The target is a lattice parameter b of 6.9743 Å for TaNbO4 (Cmmm), with a tolerance of 0.0050 Å. The setting varied is the pressure. Each run uses PBE in VASP. Calculations are available only at 0, 4, 8 and 12 GPa.

Run 1 is at 4 GPa and gives 7.0083 Å. A result that is too high calls for a change of setting. The change is chosen because pressure usually shortens the lattice parameters. 8 GPa is taken next. It yields 6.9771 Å. The target of 6.9743 Å is reached within the tolerance. The search ends after two runs.